Among 10 crystals that contain zinc, one with a shear modulus of 36 GPa within 1 GPa is sought. Candidates are calculated one after the other with r2SCAN+D4 using the unnamed plane-wave code. Values of the mean nearest-neighbour distance, obtained in earlier calculations, are available for all candidates and are given below.

```
candidate     structure  mean nearest-neighbour distance (Å)
ZnCd3Se4          I-42m                                2.611
MgZn3Cd2O6         P31m                                1.986
Zn2AlGa2InO8       C2/m                                1.961
MgZnCd2S4            Pm                                2.411
ZnCdO2             P3m1                                2.010
Mg3Zn2CdSe6        P31m                                2.501
ZnF2               Pbcn                                1.988
Zn3CdSe4          I-42m                                2.514
ZnCdSe2           P-4m2                                2.625
ZnSe             P4/nmm                                2.503
```

In selecting candidates, use is made of the observation, based on earlier results for crystals that contain zinc, that a larger mean nearest-neighbour distance is mostly associated with a lower shear modulus.

Starting with ZnSe, the calculated shear modulus is 17 GPa. To raise the result, a candidate with a smaller mean nearest-neighbour distance is selected, namely MgZnCd2S4 (2.411 Å). It yields 20 GPa. Since the result falls short of the target, the next candidate is chosen with a smaller mean nearest-neighbour distance. This is ZnCdO2, with a mean nearest-neighbour distance of 2.010 Å, and its calculation yields 24 GPa. The result is below the target, which points to a crystal with a smaller mean nearest-neighbour distance. For Zn2AlGa2InO8, with a mean nearest-neighbour distance of 1.961 Å, the value obtained is 86 GPa. Linear estimation from the two latest results indicates a mean nearest-neighbour distance of about 2.001 Å. Of those remaining, ZnF2 (1.988 Å) is the nearest, and it gives 36 GPa. With this result, the crystal sought has been found, the target of 36 GPa having been met after five runs.